# Choice of strain along [001] under uniaxial stress for a set product of resistivity and mean free path of TiAl3 (I4/mmm)

This entry seeks the strain along [001] under uniaxial stress at which TiAl3 (I4/mmm) has a product of resistivity and mean free path of 14.298 ×10⁻¹⁶ Ω m². A deviation of 0.020 ×10⁻¹⁶ Ω m² is accepted. The runs use PBEsol in VASP. The permitted settings are -0.8, 0, +0.8 and +1.6 %. Runs at other settings are not possible.

A first calculation at +1.6 % yields 14.568 ×10⁻¹⁶ Ω m².
The opening run used the extreme setting at one end. Its value lay above the target. The remaining candidates all lie on one side of it. Of these, 0 % comes next. It yields 14.344 ×10⁻¹⁶ Ω m².
The trend is right but incomplete. The run at -0.8 %, further along, gives 14.239 ×10⁻¹⁶ Ω m².
No available setting meets the target of 14.298 ×10⁻¹⁶ Ω m². The two neighbouring settings -0.8 % and 0 % bracket it. Both results fall outside the tolerance. The nearest is 0 %, which gives 14.344 ×10⁻¹⁶ Ω m². Linear interpolation puts the target near -0.35 %.